Among 8 crystals of space group P6_3mc, I looked for one with a maximum zone-centre phonon frequency without LO shift of 330.8 cm⁻¹, within 5.0 cm⁻¹, calculating one at a time with r2SCAN+rVV10 in the unnamed code. For each candidate, the mean nearest-neighbour distance is known from previous calculations:

```
candidate  mean nearest-neighbour distance (Å)
GaInSe2                                   2.55
MoTe2                                     2.72
ZnIn2S4                                   2.44
Ga2TeSe                                   2.50
ZnPbS2                                    2.45
GaInTe2                                   2.68
MoTeSe                                    2.60
TiSiO4                                    1.65
```

The guide here was a trend from earlier results for crystals of space group P6_3mc, in which a larger mean nearest-neighbour distance mostly comes with a lower maximum zone-centre phonon frequency without LO shift. TiSiO4 came first and gave 1154.4 cm⁻¹. Since the result was too high, I moved to a crystal with a larger mean nearest-neighbour distance, GaInSe2 (2.55 Å), and got 270.2 cm⁻¹. Going by a straight line through the last two results, a mean nearest-neighbour distance of about 2.49 Å should hit the target. That made Ga2TeSe, with 2.50 Å, the next choice, and it gave 295.3 cm⁻¹. Too low, so I picked ZnPbS2, whose mean nearest-neighbour distance of 2.45 Å is smaller. Its result was 353.8 cm⁻¹. Unfortunately, the search ended without finding it. What the results and the search rule point to is a mean nearest-neighbour distance between 2.45 Å and 2.50 Å, and there is no untested candidate left in that range. The closest value was that of ZnPbS2, at 353.8 cm⁻¹.